# TaNbCN (P3m1): transverse strain as controlled by strain along [0001] under uniaxial stress

Target: a transverse strain of 0.222 % ± 0.050 % for TaNbCN (P3m1). The setting varied is strain along [0001] under uniaxial stress, and each run is a PET-OMat-S calculation in UPET 0.3.1. The available settings are limited to -2.4, -1.2, +1.2 and +2.4 %.

At +2.4 %, the starting point, the result is -0.533 %.

The value so far is too low. Since a crystal that is stretched in one direction usually shrinks across it, the next run used -1.2 %, which gave 0.245 %.

The value is accepted, being within the tolerance, and the search ends.

An interpolation between the calculated points places exactly 0.222 % at about -1.09 %.